In this section, 9 crystals of space group I422 were searched for one with a lattice parameter a of 7.80 Å to within 0.05 Å. The runs were made one after another with WC in SIESTA 5.4.2. The values of the mean atomic mass, known in advance for each candidate, are collected below.

| candidate | mean atomic mass (u) |
|---|---|
| Na4MgCu | 30.0 |
| Al4CuPt | 61.1 |
| In4CuAu | 120.0 |
| Na4MgAg | 37.4 |
| In4NiCu | 96.9 |
| Na4MgAu | 52.2 |
| In4CuPd | 104.9 |
| Na4MgCd | 38.1 |
| In4CuAg | 105.1 |

In choosing among the candidates, use was made of earlier results for crystals of space group I422: those with a higher mean atomic mass had mostly shown a smaller lattice parameter a. The first candidate was In4CuPd, whose lattice parameter a came out at 6.65 Å. Too low a value led to Na4MgAu, whose mean atomic mass of 52.2 u was lower. The calculation gave 7.81 Å. With this, the crystal in question had been found, and the search concluded.